# Finding the right strain along [110] under uniaxial stress for a chosen uniaxial stress in RuSi (CsCl type)

At which strain along [110] under uniaxial stress does the uniaxial stress of RuSi (CsCl type) reach 1.408 GPa, within 0.300 GPa? Calculations with PBE in CP2K 2026.2 can answer this. Runs were possible at a fixed set of settings only. These were -1.5, -0.75, +0.75 and +1.5 %.

A first calculation at −1.5 % gives −3.214 GPa.

It is known that more stretching needs more tensile stress. With the value too low, the search turns to +0.75 %. The result there is 1.459 GPa. The value is within the tolerance. No further runs are needed.